Among 12 crystals of space group I-42d, we seek a bulk modulus of 71 GPa, within 1 GPa. Each trial is one SevenNet-l3i5+D3(BJ) calculation in SevenNet 0.13.0.

From earlier calculations, the candidates have the following values of volume per atom.

| candidate | volume per atom (Å³) |
|---|---|
| MgCdS2 | 23.608 |
| ZnPbP2 | 23.977 |
| GaAgTe2 | 30.191 |
| AgGaS2 | 21.321 |
| LiGaSe2 | 22.762 |
| MgCdTe2 | 33.807 |
| InAlSb2 | 31.872 |
| MgCdSe2 | 27.314 |
| AlAgS2 | 20.901 |
| AgInTe2 | 33.429 |
| AlInP2 | 22.789 |
| AlInAs2 | 25.616 |

Earlier results for crystals of space group I-42d show that a larger volume per atom mostly goes with a lower bulk modulus. This guides the choice.

Calculating InAlSb2 first yields a bulk modulus of 48 GPa. To bring the value up, we choose a smaller volume per atom. AlInP2 has 22.789 Å³ and gives 69 GPa. Linear estimate from the last two results: a volume per atom of about 21.924 Å³. The closest remaining candidate is AgGaS2, at 21.321 Å³. It gives 67 GPa. AgGaS2 goes the wrong way, contrary to the rule of thumb. So volume per atom is not the whole story. We go on. To bring the value up, we choose a smaller volume per atom. AlAgS2 has 20.901 Å³ and gives 72 GPa. This crystal meets the tolerance and ends the search.